We want to find, among 10 crystals of space group P-4m2, one with a band gap of 1.22 eV (within 0.10 eV). Each candidate is calculated in turn using HSE06 in VASP.

The table below lists the volume per atom of each candidate, as known from earlier calculations.

| candidate | volume per atom (Å³) |
|---|---|
| Ga3CuP2Te2 | 23.7 |
| Na4InBH8Cl2O8 | 11.9 |
| In3CuP2Te2 | 28.0 |
| Al3CuAs2Se2 | 22.4 |
| GaBN2 | 8.3 |
| GeSiC2 | 11.0 |
| B2SbAs | 15.7 |
| HgPbSe2 | 34.6 |
| MgZnS2 | 21.3 |
| ZrSnS4 | 23.7 |

In crystals of space group P-4m2, the volume per atom and band gap have tended to move in opposite directions in earlier results: a larger volume per atom mostly means a smaller band gap. That guides the search.

Starting with HgPbSe2, the calculated band gap is 0.77 eV. The value is below the target. A crystal with a smaller volume per atom is needed, so I took Ga3CuP2Te2 (volume per atom of 23.7 Å³), and it gives 1.18 eV. This crystal matches the target within tolerance, which ends the search.